Search over strain along [001] under uniaxial stress for a wanted density of GaIn2Sb3 (Pm)

Calculations with PBE in VASP 6.6.1 determine the strain along [001] under uniaxial stress that brings the density of GaIn2Sb3 (Pm) to 5.27 g/cm³ within 0.01 g/cm³. Of all settings, only -3, -1.5, 0, +1.5 and +3 % can be used for runs.

At -1.5 % the value is 5.40 g/cm³. The result is too high, and stretching a crystal usually lowers its density. The search therefore continues with +1.5 %, giving 5.32 g/cm³.

The last two runs, joined by a straight line, put the target near +3.4 %. At +3 %, the closest setting available: 5.27 g/cm³. That matches 5.27 g/cm³ within tolerance, and the search stops here, after three runs.